**Pressure and the volume per atom of Mg2Cd4Te3Se3 (P3m1)**

We search for the pressure that brings the volume per atom of Mg2Cd4Te3Se3 (P3m1) to 30.746 Å³ within 0.200 Å³, using PBEsol in Quantum ESPRESSO. The available runs cover 0, 1.5, 3 and 6 GPa and no settings in between.

The search begins at 1.5 GPa, which gives 29.739 Å³. The current result is too low, and pressure lowers the volume per atom. The search therefore tries 0 GPa next and obtains 30.703 Å³. That meets the target of 30.746 Å³ within the tolerance, and the search stops.